Which strain along [001] under uniaxial stress gives NbPb2BiO6 (Amm2) a mean nearest-neighbour distance of 2.0788 Å? A deviation of up to 0.0005 Å is accepted. The mean nearest-neighbour distance is calculated with CHGNet 0.3.0 in the chgnet package. The available settings are -2, -1, 0, +1 and +2 %. No others can be computed.

We start at 0 % and get 2.0773 Å. The result lies below the target. Which way to move is not yet clear, so a second run follows at -2 %. It gives 2.0823 Å.

A straight line through the last two results points to -0.6 %. The nearest setting we can use is -1 %. It gives 2.0798 Å. The search ends without a match. The target, 2.0788 Å, lies between the results for -1 % and 0 %, and both miss the tolerance. Closest: -1 %, giving 2.0798 Å. Linear interpolation puts the target near -0.6 %.

The following table gathers the runs above in the order made.

| strain (%) | mean nearest-neighbour distance (Å) |
|---|---|
| 0 | 2.0773 |
| -2 | 2.0823 |
| -1 | 2.0798 |